For BiSb3Te6 (Cm), we searched for the biaxial strain in the (100) plane yielding a volume per atom of 31.293 Å³ within 0.070 Å³, with each run calculated at the PBE+D3(BJ) level in VASP 6.6.1. Runs can be carried out only at -2.4, -1.2, 0, +1.2 and +2.4 %, with no intermediate settings.

Starting at 0 %, we obtain 32.013 Å³. It is known that stretching a crystal usually gives it more volume. As the value reached so far is too high, the search moves to the side this points to, where -1.2 % gives 31.671 Å³.

From a straight line through the last two points, the target should lie at roughly -2.5 %. The run at -2.4 %, the nearest setting available, yields 31.296 Å³. With this result inside the tolerance, the search stops, having taken three runs in total.